The question is at which thickness of a film with (110) faces the minimum direct gap of Li3PSe2S2 (Fmm2) reaches 2.160 eV, within 0.010 eV. We answer it with PBE calculations in CP2K 2026.2. Only the settings 5.8, 8.7, 11.6 and 14.4 Å can be used here, so any value in between has to be judged from these runs.

We start at 5.8 Å. This gives 2.241 eV. Starting from an extreme setting, the first result was too high. Settings on that side are exhausted by definition, so we move inward to 11.6 Å. The result there is 2.163 eV. This falls inside the tolerance, so no further runs are needed. In total the search took two runs.